### Selecting from crystals of space group R32 by bulk modulus

This search identifies, among 10 crystals of space group R32, a crystal whose bulk modulus equals 203 GPa within 10 GPa, calculating one candidate at a time (PBEsol, Quantum ESPRESSO). From earlier calculations, the candidates have the following mean nearest-neighbour distances:

```
candidate  mean nearest-neighbour distance (Å)
W3PN2                                    2.184
VW2N3                                    2.124
ScGaO3                                   1.990
ZrCdO3                                   2.119
TaW2N3                                   2.190
AlInO3                                   1.972
Ta2VN3                                   2.154
LiTa2AgO6                                2.026
KZn2BO3F2                                1.766
Al2W3Mo3                                 2.538
```

For crystals of space group R32, earlier results link a larger mean nearest-neighbour distance mostly to a higher bulk modulus. This guides the selection. For Al2W3Mo3, the first candidate, the bulk modulus is 256 GPa. This is too high, so a crystal with a smaller mean nearest-neighbour distance follows: TaW2N3 (2.190 Å), giving 393 GPa. Against the rule of thumb, the value for TaW2N3 moved away from the target. The mean nearest-neighbour distance is therefore only a partial guide, and the search proceeds. Since the value lies above the target, we turn to AlInO3, whose mean nearest-neighbour distance is smaller at 1.972 Å. It gives 202 GPa. The search stops here: this is the crystal sought.